### Matching a required maximum atomic spin moment within a set of films that contain antimony

Calculations with PBE in VASP were run one candidate at a time to find which of 10 films that contain antimony gives a maximum atomic spin moment of 1.4 μB within 0.2 μB.

Previously calculated mean nearest-neighbour distances of the candidates are listed below.

```
candidate,crystal structure,film,mean nearest-neighbour distance (Å)
GdYSb2(11-20),R-3m,4.4 Å,2.985
MnBiSb3(110),–,"8 Å, Bi at the surface",2.738
Fe2Sb3As(010),–,"13 Å, As at the surface",2.469
FeRh2Sb(100),I4/mmm,8.1 Å,2.642
ErSb(001),rock salt,6.2 Å,3.135
GdFe2Sb2(101),I4/mmm,3.8 Å,2.611
TaCoSb(110),half-Heusler,4.2 Å,2.425
MnSb3P(110),–,"8 Å, P at the surface",2.494
Cr3GeSb2(10-10),–,"10 Å, Ge at the surface",2.623
CaFe2SbP(101),–,"7 Å, Sb at the surface",2.406
```

The choice was guided by earlier results for films that contain antimony, among which a larger mean nearest-neighbour distance mostly went with a larger maximum atomic spin moment.

The search started with FeRh2Sb(100), which gave 3.1 μB.

The value was above the target. TaCoSb(110) followed, with a smaller mean nearest-neighbour distance of 2.425 Å, and yielded 0.4 μB.

By linear estimate, the target corresponded to a mean nearest-neighbour distance of about 2.505 Å. MnSb3P(110) was the closest remaining match at 2.494 Å and gave 3.4 μB.

A linear estimate from the last two results placed the target near a mean nearest-neighbour distance of 2.448 Å. The closest remaining candidate, Fe2Sb3As(010) at 2.469 Å, returned 1.4 μB.

The requirement was met, and no further crystals were examined.